**Searching crystals of space group Cm for a target band gap**

The task is to find, among 11 crystals of space group Cm, one with a band gap of 1.06 eV, to within 0.10 eV. Each candidate needs its own HSE06@PBE calculation in GPAW. A separate PBEsol relaxation fixed the crystal structures before this step. The table below lists the mean atomic mass of every candidate, which is already known.

| candidate | mean atomic mass (u) |
|---|---|
| Ge2SnTe3 | 107.80 |
| CdSnO3 | 55.82 |
| AlIn2As3 | 80.23 |
| NbSb3O10 | 44.16 |
| Al3Ga3InSb7 | 89.80 |
| Mg5CdTe5Se | 79.24 |
| YAl2InN4 | 39.21 |
| Mg4CdO5 | 28.96 |
| Si3GeC4 | 25.62 |
| Al8AsP7 | 31.72 |
| AlGaTe3 | 95.90 |

Among crystals of space group Cm, those with a higher mean atomic mass mostly have a smaller band gap in earlier results, and this guides our choice.

First you compute Ge2SnTe3 and get 0.43 eV. The value is too low. Next is AlGaTe3, whose mean atomic mass of 95.90 u is lower, and the result is 0.65 eV. A straight line through the two latest results reaches the target at a mean atomic mass of about 73.72 u. The best match left is Mg5CdTe5Se (79.24 u), and it yields 2.75 eV. A straight line through the last two results puts the target at a mean atomic mass of about 92.65 u. Of the candidates left, Al3Ga3InSb7 comes nearest with 89.80 u, and it gives 1.14 eV. The value is close enough to 1.06 eV, so this crystal is the answer.